Using VASP with PBE, we calculate the density of 16 crystals of space group P4/mmm one at a time, until one reaches 1.728 g/cm³ within 0.400 g/cm³. We already know the mean atomic mass of each crystal, and the table gives these values.

```json
[
  {"candidate": "Li4CF", "mean atomic mass (u)": 10},
  {"candidate": "MnSi3", "mean atomic mass (u)": 35},
  {"candidate": "ErAlF2", "mean atomic mass (u)": 58},
  {"candidate": "Ta3AlN4", "mean atomic mass (u)": 78},
  {"candidate": "Cu2W", "mean atomic mass (u)": 104},
  {"candidate": "KC8", "mean atomic mass (u)": 15},
  {"candidate": "Ti2Si3", "mean atomic mass (u)": 36},
  {"candidate": "W3SiGe", "mean atomic mass (u)": 130},
  {"candidate": "TaC2", "mean atomic mass (u)": 68},
  {"candidate": "Li2O", "mean atomic mass (u)": 10},
  {"candidate": "AlB2Sb3", "mean atomic mass (u)": 69},
  {"candidate": "Tb2PbF", "mean atomic mass (u)": 136},
  {"candidate": "PdPtSe2", "mean atomic mass (u)": 115},
  {"candidate": "Na2Ta2AlSi", "mean atomic mass (u)": 77},
  {"candidate": "OsTe", "mean atomic mass (u)": 159},
  {"candidate": "GaIn3SbN", "mean atomic mass (u)": 92}
]
```

Among crystals of space group P4/mmm, a higher mean atomic mass has mostly gone together with a higher density in earlier results. This helps us decide which candidate to try next. For Tb2PbF, the first crystal we calculate, the density is 7.698 g/cm³. This is too high, so we turn to a crystal with a lower mean atomic mass: Na2Ta2AlSi, whose mean atomic mass is 77 u. It gives 5.361 g/cm³. We are above the target, and a crystal with a lower mean atomic mass comes next: MnSi3, at 35 u. Its result is 4.109 g/cm³. That lies above the target, so we look for a lower mean atomic mass. The choice is Li4CF, whose mean atomic mass is 10 u, and the result is 1.532 g/cm³. Since this falls within the tolerance, this crystal is the answer, found after four runs.